Among 9 crystals that contain gallium, we look for one whose minimum direct gap is 2.1 eV, to within 0.1 eV. Each candidate is calculated in turn with HSE06@PBE, using GPAW. Before these calculations were made, the structures were relaxed with r2SCAN+D3(BJ), a different method.

Before any calculation, we have the mean atomic mass of each candidate, as listed below.

```
candidate	structure	mean atomic mass (u)
Ga3InTe4	P3m1	104.3
GaInS2	P-3m1	62.2
GaInS2	P-6m2	62.2
Al2Ga6Te3Se3S2	Pm	72.3
GaBi5Te5Se4	P3m1	137.9
GaB2N3	R32	22.2
GaIn5Se6	Cm	93.1
Al2Ga6TeSe7	P3m1	72.0
Ga2TeS	R3m	74.8
```

Earlier results for crystals that contain gallium show that those with a higher mean atomic mass mostly have a smaller minimum direct gap. This guides the choice of the next candidate.

The search starts with GaInS2 (P-6m2). Its minimum direct gap is 1.9 eV. The result lies below the target. We therefore turn to a crystal with a lower mean atomic mass, namely GaB2N3 (22.2 u), and obtain 2.0 eV. The calculation for GaB2N3 gives 2.0 eV, which meets the target. In all, two runs were needed.